For 9 crystals that contain platinum, the transverse speed of sound is computed candidate by candidate with PBEsol in VASP until one reaches 1.537 km/s within 0.030 km/s.

For each candidate, the volume per atom is available from earlier calculations and is given in the table below.

<table>
<tr><th>candidate</th><th>structure</th><th>volume per atom (Å³)</th></tr>
<tr><td>K2PtIBr3</td><td>Amm2</td><td>34.85</td></tr>
<tr><td>PdPt</td><td>P4/mmm</td><td>14.72</td></tr>
<tr><td>LuPt3</td><td>Cu3Au type</td><td>16.15</td></tr>
<tr><td>CaPt2</td><td>cubic Laves</td><td>18.31</td></tr>
<tr><td>Pt3Ru5</td><td>P-6m2</td><td>13.99</td></tr>
<tr><td>BaPt2</td><td>cubic Laves</td><td>20.48</td></tr>
<tr><td>Ag2Pt3</td><td>C2/m</td><td>15.54</td></tr>
<tr><td>AgPt</td><td>P-3m1</td><td>15.65</td></tr>
<tr><td>Mg2Pt3O8</td><td>R-3m</td><td>11.71</td></tr>
</table>

Previous results for crystals that contain platinum establish a tendency for the transverse speed of sound to be lower where the volume per atom is larger. The search makes use of this. The first calculation, for LuPt3, yields 2.225 km/s. The next candidate, BaPt2, has a larger volume per atom of 20.48 Å³, chosen because the last result was too high. Its result is 1.861 km/s. Since the result is too high, the next candidate has a larger volume per atom. K2PtIBr3, with 34.85 Å³, gives 1.208 km/s. The search ends without a match. Based on the results so far and the rule guiding the search, the sought crystal should have a volume per atom between 20.48 Å³ and 34.85 Å³, but none of the untried candidates falls in this range. The closest result is that of BaPt2, with 1.861 km/s.